### Finding the biaxial strain in the (111) plane at which InAs (zinc blende) reaches a target volume per atom

Here the biaxial strain in the (111) plane is varied until the calculated volume per atom of InAs (zinc blende) lies within 0.070 Å³ of 27.779 Å³. All runs use PBEsol in VASP. Calculations are limited to a fixed set of settings, namely -1.2, 0, +1.2 and +2.4 %.

At +1.2 %, the starting point, the result is 28.711 Å³. The latest result is too high. The next setting is taken from the side indicated by the fact that stretching a crystal usually gives it more volume, so the search proceeds to 0 %, where the value is 28.255 Å³. From the last two points, a linear estimate places the target at roughly -1.3 %. The run at -1.2 %, the closest setting on offer, returns 27.793 Å³. With this, the target of 27.779 Å³ is met within the tolerance, and no further runs are needed.